**Search among crystals that contain indium for a crystal with the wanted mean nearest-neighbour distance**

We are looking for a crystal with a mean nearest-neighbour distance of 2.4732 Å, give or take 0.0300 Å, among 11 crystals that contain indium. Each candidate is calculated in turn with LDA, using Quantum ESPRESSO 7.5. Each candidate's mean atomic mass is already on hand and is given in the table below.

```
candidate          mean atomic mass (u)
GaInSb2 (P-4m2)                   107.0
InNi4Sb (P-6m2)                    78.6
In2BSb3 (I-4m2)                   101.0
YInAg4 (F-43m)                    105.9
Sc3In2N5 (Immm)                    43.5
AlGaIn2O6 (R3)                     42.2
Ga3InAs2P2 (Amm2)                  67.0
Al2InAsP4 (P3m1)                   46.0
AlInTe2 (I4/mcm)                   99.3
Al2GaInP4 (P3m1)                   45.3
YGa2InN4 (P-42m)                   49.9
```

As a guide: in earlier results for crystals that contain indium, a higher mean atomic mass usually came with a larger mean nearest-neighbour distance. The first candidate is YGa2InN4, and its mean nearest-neighbour distance comes out as 2.0164 Å. The value falls short, so we pick AlInTe2, with a higher mean atomic mass of 99.3 u. Result: 2.7989 Å. Linear estimate from the last two results: a mean atomic mass of about 78.7 u. The closest remaining candidate is InNi4Sb, at 78.6 u, which gives 2.4668 Å. This is the crystal we were looking for, so the search stops here.